Which pressure gives HfSn2S6 (C2/m) the wanted band gap

This search looks for the pressure at which the band gap of HfSn2S6 (C2/m) comes to 0.80 eV, within 0.03 eV, using HSE06@PBE in GPAW 26.7.0. All calculations use structures relaxed beforehand with PBE+D3(BJ). Our setup supports runs at 0, 1.5, 3, 4.5 and 6 GPa only.

A first run at 0 GPa returns 1.37 eV. An extreme setting gives the first value, and that value is too high. The search therefore continues on the one remaining side with 1.5 GPa, which returns 1.16 eV. A straight line through the last two runs reaches the target at about 4.1 GPa. The nearest available setting is 4.5 GPa, which gives 0.89 eV. From a linear estimate on the last two points, the target lies at about 5.5 GPa. The run at the nearest setting, 6 GPa, gives 0.80 eV. This lies within the tolerance of the target, so the search ends here.